At which pressure does the maximum zone-centre phonon frequency without LO shift of ZrC (rock salt) come to 442.28 cm⁻¹, within 3.00 cm⁻¹? This was answered with PBEsol calculations in Quantum ESPRESSO. Runs were possible only at 0, 5, 10, 15 and 20 GPa.

A first calculation at 10 GPa returned 476.47 cm⁻¹.

Too high, but one point did not fix the direction. A second run at 20 GPa gave 506.04 cm⁻¹.

A straight line through the last two runs reached the target at about −1.6 GPa. The nearest available setting, 0 GPa, gave 442.19 cm⁻¹.

This was within the tolerance, and the search for 442.28 cm⁻¹ ended after three runs.